One candidate at a time, the Fermi velocity of 8 crystals of the CsCl type is calculated with revPBE in VASP 6.6.1 until one comes to 7.576 ×10⁵ m/s within 0.100 ×10⁵ m/s. Earlier calculations supply the mean nearest-neighbour distance for the candidates, tabulated here.

<table>
<tr><th>candidate</th><th>mean nearest-neighbour distance (Å)</th></tr>
<tr><td>AlRu</td><td>2.6114</td></tr>
<tr><td>FeNi</td><td>2.4884</td></tr>
<tr><td>WMo</td><td>2.7489</td></tr>
<tr><td>ScPt</td><td>2.8803</td></tr>
<tr><td>LiMg</td><td>3.0053</td></tr>
<tr><td>TaMo</td><td>2.8061</td></tr>
<tr><td>NbW</td><td>2.8149</td></tr>
<tr><td>TiMo</td><td>2.7545</td></tr>
</table>

Among crystals of the CsCl type, a larger mean nearest-neighbour distance has mostly gone with a higher Fermi velocity in earlier results. The choice follows this.

A first calculation, for TaMo, gives 7.289 ×10⁵ m/s. The result falls short, so a larger mean nearest-neighbour distance is tried: NbW, at 2.8149 Å, gives 7.651 ×10⁵ m/s. Close enough to 7.576 ×10⁵ m/s, so this crystal is the one looked for.